For VPt3 (I4/mmm), we searched for the strain along [110] under uniaxial stress at which the volume per atom equals 14.34 Å³ to within 0.01 Å³, using MEAM as implemented in LAMMPS. Only the settings -3, -2, -1 and 0 % are accessible in these calculations.

A first run at 0 % gives 14.49 Å³.

Our value is too high. We know that stretching a crystal usually gives it more volume, so the next setting to try is −2 %, and it yields 14.40 Å³.

Fitting a straight line to the last two points gives an estimate of about −3.3 %. The next run is at the nearest available setting, −3 %, and gives 14.34 Å³.

This is within the tolerance of the target, and the search ends here.